We want the biaxial strain in its plane at which FeBr2 (single layer) has a film height of 2.87 Å, with a tolerance of 0.01 Å. Each run is a PBEsol calculation in Quantum ESPRESSO. For this question, the set of allowed settings is fixed: 0, +1, +2 and +4 %.

At 0 %, the first run gives 2.99 Å. The result of the first run, made at the edge of the range of settings, was above the target. This leaves settings on one side only. Of these, +1 % is run next, with the result 2.96 Å.

A linear estimate from the last two runs puts the target near +4.0 %. We use the closest available setting, +4 %. It gives 2.87 Å. This lies within the tolerance around the target, and the search is complete after three runs.